The aim is to find the biaxial strain in the (0001) plane at which W4Se3S5 (P3m1) has a density of 8.52 g/cm³ (within 0.02 g/cm³), using MACE-MPA-0+D3(BJ) calculations carried out with MACE. Only the settings -3, -2, -1 and 0 % were accessible in the calculations.

The first run, at -2 %, gives 8.65 g/cm³.

The value obtained so far is too high. Since stretching a crystal usually lowers its density, the next run uses -1 %, which gives 8.51 g/cm³.

The result meets the target of 8.52 g/cm³ within the tolerance, which ends the search.

By interpolation, the setting that gives exactly 8.52 g/cm³ is close to -1.07 %.